# Young's modulus among crystals that contain manganese

The target is a Young's modulus of 64 GPa, within 4 GPa, among 9 crystals that contain manganese. Each candidate is calculated in turn with SevenNet-0, using SevenNet. The table lists the volume per atom for each candidate, known from earlier calculations.

| candidate | volume per atom (Å³) |
|---|---|
| MnFe2Ni2Pt3 (Cmmm) | 12.87 |
| MnBiS2Cl (C2/m) | 22.86 |
| Mn2Al2SiGe (P4mm) | 14.42 |
| ZrNb2Mn8Al (P3m1) | 13.32 |
| Ti4V4Mn4FeCo3 (I4mm) | 12.41 |
| V2MnGa2Ni3 (Pn-3m) | 12.07 |
| Mn2Fe4CoNi (Pmmm) | 11.71 |
| VMnAs2 (P-3m1) | 16.13 |
| MnFe2Pt (P3m1) | 12.85 |

Within crystals that contain manganese, earlier results link a larger volume per atom to a lower Young's modulus in most cases, which guides the choice of candidates. Starting with ZrNb2Mn8Al gives 82 GPa. With the result too high, Mn2Al2SiGe is chosen for its larger volume per atom of 14.42 Å³. It returns 64 GPa. After two runs, Mn2Al2SiGe is found to meet the target with a result of 64 GPa.